Dependence of the mean nearest-neighbour distance of WMo3Se2S6 (Imm2) on shear strain between [001] and [100]

The question addressed here is at which shear strain between [001] and [100] the mean nearest-neighbour distance of WMo3Se2S6 (Imm2) comes to 2.4154 Å within 0.0008 Å. Calculations with rev-vdW-DF2 in VASP provide the answer. Runs can be carried out at 0, +1.8, +3.6 and +5.4 %, and at no other setting.

A first calculation at 0 % yields 2.4311 Å. The value from the first run, made at the end of the available range, is too high. The search accordingly moves to the settings that remain on one side, beginning with +1.8 %, which gives 2.4264 Å. Following a straight line through the two latest results leads to about +6.0 %. The nearest setting, +5.4 %, produces 2.4150 Å. This is within the tolerance, and the search ends after three runs.

The table below collects the runs described above in chronological order.

| strain (%) | mean nearest-neighbour distance (Å) |
|---|---|
| 0 | 2.4311 |
| 1.8 | 2.4264 |
| 5.4 | 2.4150 |